A survey of crystals of space group P31m for a prescribed minimum optical phonon frequency

To find a crystal with a minimum optical phonon frequency of 200.67 cm⁻¹, within 6.00 cm⁻¹, among 15 crystals of space group P31m, the candidates are calculated successively with PET-OMat-S in UPET. The bulk modulus of each candidate is known from earlier calculations and is listed below.

\begin{tabular}{lr}
\hline
candidate & bulk modulus (GPa) \\
\hline
Si5SnC6 & 192 \\
Al2In3BN6 & 160 \\
Ga3InSb2N6 & 102 \\
GaB5P6 & 135 \\
Al3GaB2N6 & 225 \\
ZrRuSb & 136 \\
ZnCd5SeS5 & 53 \\
Sc3Al2InN6 & 146 \\
MgCd5SeS5 & 52 \\
Sc5AlN6 & 158 \\
Sc2AlIn3N6 & 136 \\
Al2Ga3InN6 & 166 \\
In6AsN5 & 101 \\
Y3Al2InN6 & 122 \\
Al5GaN6 & 189 \\
\hline
\end{tabular}

Among crystals of space group P31m, a higher bulk modulus has in earlier results mostly gone together with a higher minimum optical phonon frequency. The search draws on this tendency.

ZnCd5SeS5 is calculated first and gives 44.68 cm⁻¹.

The result lies below the target. A candidate with a higher bulk modulus is therefore selected, namely Al5GaN6, at 189 GPa, and its calculation yields 202.80 cm⁻¹.

With this value, the crystal meets the target of 200.67 cm⁻¹ and the search is complete after two runs.